For MgSiO3 (R-3), the thickness of a film with (10-11) faces giving an electron affinity of 2.15 eV (within 0.01 eV) is determined by PBE+D3(BJ) calculations in VASP. The calculations use structures relaxed with LDA. Only the settings 3.9, 7.8, 11.7 and 15.6 Å are accessible to the calculations.

The run at 11.7 Å comes first and gives 2.08 eV. The result falls short of the target, but one run cannot show the direction. A second run, at 7.8 Å, yields 2.15 eV. The result meets the target of 2.15 eV within tolerance, so the search stops here, after two runs.